For Ba2HfTiO6 (Pmm2), we look for the biaxial strain in the (001) plane that brings the minimum direct gap to 2.895 eV, within 0.010 eV. The runs are done with r2SCAN in VASP 6.6.1. Runs can only be done at -1.2, 0, +1.2 and +2.4 %. Nothing in between is available.

We start at +1.2 % and obtain 2.976 eV. Too high so far, and one run alone gives no direction. At +2.4 %, the second run yields 2.889 eV.

With 2.889 eV at +2.4 %, the target is reached. Interpolation puts the setting for exactly 2.895 eV at roughly +2.32 %.